**Finding the pressure that sets the density of Mg2SiGeN4 (I-4)**

The target is a density of 3.803 g/cm³ for Mg2SiGeN4 (I-4), with a tolerance of 0.010 g/cm³. The pressure is varied, and each setting is calculated with PET-OMAD-S in UPET. Only the values 0, 2.5, 5 and 10 GPa can be sampled in the calculations.

The first run, at 5 GPa, gives 3.921 g/cm³. The last value was too high. It is known that pressure raises the density. This points to 2.5 GPa as the next setting. The run gave 3.865 g/cm³. The last two runs, joined by a straight line, point to about -0.3 GPa. At 0 GPa, the nearest available setting, the result is 3.807 g/cm³. This is within the tolerance of the target. The search ends here.